For LaScAl2O6 (Imm2), we search for the biaxial strain in the (010) plane that yields a band gap of 3.539 eV within 0.010 eV, running PBEsol calculations in SIESTA. We restrict the runs to 0, +1.5, +3 and +4.5 %, and no intermediate settings are computed.

At 0 %, the first calculation yields 3.699 eV.

With the first run at the edge of the range and its value too high, every remaining candidate lies on one side. The search turns to +3 % and obtains 3.564 eV.

The last step helps but does not reach the target. Moving on to +4.5 % yields 3.506 eV.

Neither +3 % nor +4.5 % brings the result within the tolerance, although the target of 3.539 eV lies between their values. The search therefore reports +3 % as the closest, with 3.564 eV, and estimates from a straight line between the two that the target lies at about +3.6 %.